Runs with PBEsol in VASP 6.6.1 were used to locate the strain along [110] under uniaxial stress at which the Drude plasma energy of Ti2N (rutile) equals 3.790 eV to within 0.008 eV. Calculations can only be done at 0, +0.8, +1.6 and +2.4 %.

A first calculation at +0.8 % returns 3.851 eV.

That is too high, and one run does not show which way to go, so the second run is at 0 %. It gives 3.906 eV.

Linearly, the last two runs point to about +1.69 %. The nearest setting is +1.6 %, and the calculation there gives 3.795 eV.

That meets the target within the tolerance, and the search ends there.

Below is each run in turn, in the same order as in the text above.

```
strain (%)  Drude plasma energy (eV)
0.8                            3.851
0                              3.906
1.6                            3.795
```